The target is a minimum direct gap of 1.324 eV for InAlSb2 (P-4m2), with a tolerance of 0.009 eV. The setting to be varied is the shear strain between [001] and [110]. All runs use HSE06@PBE in GPAW. The geometries were not relaxed with the same method. They had been relaxed with LDA in advance. Calculations are available only at the following settings: 0, +1.5, +3 and +4.5 %.

We begin at 0 %. The result is 1.347 eV. The value from the first run is too high. That run used the outermost setting, so nothing lies further in that direction. We therefore turn to +1.5 %, and obtain 1.318 eV.

The target of 1.324 eV is thus met. The search required two runs. If we interpolate between the runs, exactly 1.324 eV corresponds to about +1.19 %.